### Matching a required formation energy within a set of crystals that contain silver

Let us find, among 11 crystals that contain silver, one whose formation energy is -0.75 eV/atom within 0.06 eV/atom. We calculate the candidates one by one with LDA in Quantum ESPRESSO. We start from the mean nearest-neighbour distance of the candidates, which earlier calculations provide:

```
candidate	structure	mean nearest-neighbour distance (Å)
TaAg3Sb2O9	P-3m1	2.11
Cu3AgO2	Cmce	1.85
AlAg	R-3m	2.74
Cu3Ag2PdSn2	Pm	2.68
AgIrRuMo	P3m1	2.65
Ag3Au	C2/m	2.82
InAgAu3	P3m1	2.70
ZnIn2AgPt4	P4/mmm	2.74
NiCu3Ag2Sn2	Pm	2.62
Ag2F	CdI2 type	2.41
AlAgO2	I-42d	1.90
```

Earlier results for crystals that contain silver show that those with a larger mean nearest-neighbour distance mostly have a higher formation energy. We use this to guide the choice.

We start with Ag3Au, which gives -0.03 eV/atom. That's above the target. Next is NiCu3Ag2Sn2, whose mean nearest-neighbour distance is smaller at 2.62 Å, and it gives 0.01 eV/atom. The value for NiCu3Ag2Sn2 went the wrong way. This shows that the mean nearest-neighbour distance is only a rough guide. Since the result exceeds the target, the next candidate has a smaller mean nearest-neighbour distance. This is TaAg3Sb2O9 (2.11 Å), which gives -1.45 eV/atom. Using a linear estimate through the last two points, we aim for a mean nearest-neighbour distance of about 2.35 Å. That leads us to Ag2F, with 2.41 Å, and the result is -0.77 eV/atom. This crystal fits the target, and the search is done.